The aim is to find, among 12 crystals that contain carbon, a crystal whose elastic constant C33 is 185.6 GPa within 10.0 GPa. We calculate one candidate after another, using PBE in VASP 6.6.1. For each candidate, the formation energy is available from previous calculations and is listed below.

| candidate | structure | formation energy (eV/atom) |
|---|---|---|
| Si4SnC5 | P3m1 | 0.0520 |
| MoC | WC type | -0.1899 |
| ZrRuC | P-62m | -0.3153 |
| Hf3TiC2N2 | P4mm | -1.3785 |
| Si9C | I-4 | 0.0584 |
| Si6SnC | R3m | 0.2812 |
| Hf2Si3C5 | R3m | -0.0798 |
| Ga2CO | P3m1 | -0.4645 |
| Zr5CN4 | I4/mmm | -1.6139 |
| Ge3C | P-4m2 | 0.5333 |
| Si3SnC4 | R3m | 0.1208 |
| TiSi2C3 | I-4m2 | -0.1277 |

Within crystals that contain carbon, earlier results show the formation energies and elastic constants C33 mostly moving in opposite directions, with a higher formation energy usually meaning a lower elastic constant C33. This is what guides our choice.

The first candidate is Hf3TiC2N2, and its elastic constant C33 comes out as 537.0 GPa.

That is too high, so next comes a crystal with a higher formation energy: MoC, whose formation energy is -0.1899 eV/atom. It gives 849.6 GPa.

For MoC the result moved the wrong way, against the rule of thumb, which shows that the formation energy does not settle everything. The search continues. To bring the result down, we choose Si6SnC, whose formation energy is higher at 0.2812 eV/atom. The calculation gives 180.4 GPa.

With this result inside the tolerance, the search has found its crystal after three runs.